We search 8 films with (010) faces for an ionisation energy of 4.89 eV, allowing 0.10 eV. One candidate at a time is calculated with PBE in Quantum ESPRESSO 7.5. Table: band gap for each candidate, taken from earlier calculations.

```
candidate       crystal structure                   film  band gap (eV)
Mg3ZnO4(010)                 C2/m                  6.0 Å           1.51
Li2AlGaO4(010)               C2/m                  7.2 Å           2.58
CaF2(010)                       –  8 Å, F at the surface           5.69
GaCuAsCl(010)                  Cc                  7.9 Å           1.15
YNbO4(010)                   C2/c                 16.6 Å           3.38
AlBN2(010)                     Cm                  6.8 Å           1.86
MgTi2O5(010)                 Cmcm                  9.8 Å           2.51
MgV2O6(010)                  C2/m                  5.2 Å           2.53
```

Among films with (010) faces, a larger band gap mostly goes with a higher ionisation energy, as earlier results show. The search uses this to pick candidates.

The first candidate is MgV2O6(010), with an ionisation energy of 7.62 eV.

This is too high, so the next candidate has a smaller band gap: GaCuAsCl(010), at 1.15 eV. It gives 4.89 eV.

The search ends with GaCuAsCl(010), whose value of 4.89 eV meets the target of 4.89 eV.